At which thickness of a hydrogen-capped film with (11-20) faces does the minimum direct gap of Si3Ge (R3m) reach 2.254 eV? A deviation of 0.070 eV is allowed. The runs use PBE in GPAW with local orbitals. The geometries were not relaxed in this step. They had been relaxed with r2SCAN before. The settings at which a calculation may be performed are restricted to 3.9, 7.8, 11.6 and 15.5 Å.

Start at 15.5 Å. The result is 0.912 eV. An end setting was tried first, and the value was too low. The remaining settings all lie on one side of it. Next comes 11.6 Å, which gives 1.022 eV. The direction was right. The step was too short. So 7.8 Å is next, and it gives 1.281 eV. The last change helped but fell short. Continue in the same direction to 3.9 Å. There the value is 2.232 eV. This is within the tolerance. The search ends here.

The table shows each run in turn. The first row is the first run made.

| thickness (Å) | minimum direct gap (eV) |
|---|---|
| 15.5 | 0.912 |
| 11.6 | 1.022 |
| 7.8 | 1.281 |
| 3.9 | 2.232 |